Which of 15 crystals with the half-Heusler structure has a maximum atomic spin moment of 4.159 μB, within 0.200 μB? The maximum atomic spin moment is calculated for one candidate at a time. The calculations use PBE in VASP.

The table below shows the mean nearest-neighbour distance for each candidate. These values come from earlier calculations.

| candidate | mean nearest-neighbour distance (Å) |
|---|---|
| CoMoSi | 2.402 |
| GdNiSb | 2.775 |
| MoSO | 2.393 |
| ErAuSn | 2.935 |
| TiBrCl | 2.802 |
| MnCuSb | 2.636 |
| NiCuPt | 2.443 |
| HfCoSi | 2.504 |
| AlCoNi | 2.376 |
| TiVSi | 2.600 |
| MnHgSi | 2.709 |
| TiFeSn | 2.613 |
| TbNiSb | 2.766 |
| DyPdBi | 2.934 |
| MnAgSi | 2.602 |

For crystals with the half-Heusler structure, earlier results link two properties. When the mean nearest-neighbour distance is larger, the maximum atomic spin moment is mostly larger. The search follows this trend.

The search begins with MnAgSi. The maximum atomic spin moment is 3.904 μB. That is too low. So the next crystal should have a larger mean nearest-neighbour distance. The choice is MnCuSb, with a mean nearest-neighbour distance of 2.636 Å. It gives 3.959 μB. The value lies within the tolerance. The crystal we wanted has been found.